Calculations with PBE, performed in FLEUR, are used to locate the biaxial strain in the (0001) plane at which Ti3Pd3Si2Ge (P-62m) has a density of states near the Fermi level of 0.632 states/eV per atom, within 0.005 states/eV per atom. Before these calculations, the structures were relaxed with a different method, r2SCAN. Within this study, a crystal can be computed at -3.6, -2.4, -1.2 and 0 % only.

Starting at 0 % gives a value of 0.535 states/eV per atom.

The search began at the very edge of the available settings, and that first result fell short. The next step was therefore -2.4 %, and it produced 0.581 states/eV per atom.

Direction correct, distance too short: the next run goes on to -3.6 % and gives 0.635 states/eV per atom.

That is close enough to the target of 0.632 states/eV per atom, so the search stops after three runs.

Taken together, the runs described above are set out in the table that follows, in chronological order.

```
strain (%)  DOS within 0.2 eV of the Fermi level (states/eV per atom)
0                                                               0.535
-2.4                                                            0.581
-3.6                                                            0.635
```